The task is to find, among 12 crystals that contain titanium, one with a density of 5.461 g/cm³ within 0.100 g/cm³. Candidates are calculated one by one with PBE in SIESTA. The table lists the known mean atomic mass of every candidate.

| candidate | structure | mean atomic mass (u) |
|---|---|---|
| TiMoN | P3m1 | 52.6 |
| Ba2SrTi3O9 | P-3m1 | 43.3 |
| TiTaN | P3m1 | 80.9 |
| Ti6AlTlN2 | Fm-3m | 54.7 |
| HfTiO4 | P-42_1m | 48.4 |
| Ba2TiMoO6 | Fm-3m | 51.4 |
| TiV4RuW2O20 | Pm | 37.2 |
| BaSrTi2O6 | Pmm2 | 41.7 |
| Ti8CN3 | C222 | 36.4 |
| TiMnO3 | R-3 | 30.2 |
| LaTiO3 | I4/mcm | 47.0 |
| TiRu2BiO6 | R3 | 55.5 |

The search is guided by a trend seen in earlier results for crystals that contain titanium: where the mean atomic mass is higher, the density is mostly higher as well.

For the first candidate, TiMoN, the density comes out as 7.078 g/cm³.

The result is too high. A crystal with a lower mean atomic mass follows, TiV4RuW2O20 at 37.2 u, and gives 3.969 g/cm³.

A straight line through the two latest results gives about 44.6 u for the mean atomic mass. The nearest candidate left, Ba2SrTi3O9 at 43.3 u, gives 5.644 g/cm³.

A straight line through the last two results puts the target at a mean atomic mass of about 42.6 u. Of the crystals left, BaSrTi2O6 comes nearest (41.7 u) and gives 5.407 g/cm³.

This crystal meets the target of 5.461 g/cm³ within the tolerance and is the one that was looked for.